A search was made for the biaxial strain in the (0001) plane that brought the Fermi velocity of NiAs (NiAs type) to 5.182 ×10⁵ m/s, within 0.020 ×10⁵ m/s, using calculations with WC in FLEUR. The calculations used structures that had previously been relaxed with r2SCAN. Runs were possible only at the following settings: 0, +0.75, +1.5 and +2.25 %.

The first run, at +2.25 %, gave 5.093 ×10⁵ m/s.

Because the opening run sat at an extreme of the range and its result fell short of the target, the search continued from the one side left open. Setting +0.75 % was tried next and yielded 5.301 ×10⁵ m/s.

A linear estimate from the last two runs placed the target near +1.61 %. The run was made at the closest available setting, +1.5 %, and gave 5.178 ×10⁵ m/s.

The value was within the tolerance, so the search concluded after three runs.